To find which of 11 crystals that contain zinc has a mean nearest-neighbour distance of 2.745 Å within 0.020 Å, candidates are calculated one at a time with PBE+U in VASP 6.6.1.

Already available for all candidates is the mean atomic mass, listed here:

```
candidate,mean atomic mass (u)
ZnSnO2 (P-4m2),54
Zn4TeSe3 (R3m),78
MgZnO2 (P-6m2),30
HgZnTe2 (P3m1),130
MgZnCdSnO4 (Pmmm),48
ZnGeN2 (R-3m),42
Zn3CdO4 (P3m1),47
MgZn2O3 (P3m1),34
ZnCuRh4O8 (F-43m),48
Mg2ZnCdO4 (P4/mmm),36
ZnCdO2 (P3m1),52
```

The choice is guided by a trend seen in earlier results for crystals that contain zinc: those with a higher mean atomic mass mostly show a larger mean nearest-neighbour distance.

Starting with Zn3CdO4, the mean nearest-neighbour distance comes out at 1.983 Å. That is too low, so a crystal with a higher mean atomic mass comes next: HgZnTe2, whose mean atomic mass is 130 u. It gives 2.746 Å. With this result the target is met, and the search among the crystals is complete.